This search looks for the share of Ge replaced by Si that brings the lattice parameter a of Ge2CSO (Cc) to 9.52 Å within 0.02 Å. All runs use MACE-MPA-0 in MACE. We can run the calculations at 0, 25, 50, 75 and 100 %, and at no other settings.

The first run, at 0 %, gives 9.83 Å. Starting from an end setting gave a result that is too high. The search therefore proceeds in the one direction left open, to 25 %, where the result is 9.70 Å.

The linear estimate through the last two points is about 60 %. At 50 %, the nearest setting available, the result is 9.66 Å. The last change moved toward the target without reaching it, and 75 %, further on, gives 9.53 Å. That is close enough to 9.52 Å, and the search stops after four runs.

The table below lists every run described above, in the order in which it was made.

| share replaced (%) | a (Å) |
|---|---|
| 0 | 9.83 |
| 25 | 9.70 |
| 50 | 9.66 |
| 75 | 9.53 |